At which biaxial strain in the (11-20) plane does the volume per atom of MgZnO2 (R-3m) reach 9.68 Å³, within 0.02 Å³? Calculations with PBEsol in VASP 6.6.1 can answer this. Runs were possible at a fixed set of settings only. These were -1.5, -0.75, 0, +0.75 and +1.5 %.

The search begins at 0 %, with a result of 9.54 Å³.

The current value is too low. Here the physics helps, since stretching a crystal usually gives it more volume. The next setting is therefore +1.5 %. It gives 9.73 Å³.

One result is above the target and the other below, at 0 % and +1.5 %. A run at +0.75 %, in between, gives 9.64 Å³.

Between +0.75 % and +1.5 % there are no other settings to try. Their results fall on either side of 9.68 Å³, but neither is close enough. The nearer one is +0.75 %, which gives 9.64 Å³. A straight line between the two results crosses the target at about +1.08 %.